### Screening of crystals of space group I4_1md for a specified basal-plane Drude plasma energy

Which of the 8 crystals of space group I4_1md has a basal-plane Drude plasma energy of 2.9 eV, within 0.1 eV? To answer this, candidates were calculated one after another with r2SCAN in the unnamed code. The volume per atom of each candidate, as obtained in earlier calculations, appears in the table below.

```
candidate  volume per atom (Å³)
TiMoN                    11.967
VMoN                     11.108
TiMoC                    12.901
WMoN                     11.988
TiWN                     11.889
TiMoSi                   16.175
WMoC                     12.296
ZrMoC                    14.812
```

Among crystals of space group I4_1md, earlier results show that a larger volume per atom generally goes with a lower basal-plane Drude plasma energy. This trend guided the choice of candidates.

1. The first candidate, TiMoC, gave a basal-plane Drude plasma energy of 3.1 eV.
2. Since the value was too high, ZrMoC was calculated next, its volume per atom of 14.812 Å³ being larger. The result was 2.8 eV.

As the value lies within the tolerance, this is the crystal sought, found after two runs.